The biaxial strain in the (010) plane is to be found at which Ni5PtSi4Ge2 (Pm) has a volume per atom of 12.52 Å³, within 0.01 Å³. Calculations are done with PBEsol in VASP. Calculations are possible at -1.5, 0, +1.5 and +3 % and at no other setting.

A first run at +1.5 % gives 12.46 Å³. So far the result is too low. It is known that stretching a crystal usually gives it more volume. The next setting was therefore +3 %, which gave 12.52 Å³. This is close enough to the target. The search was completed in two runs.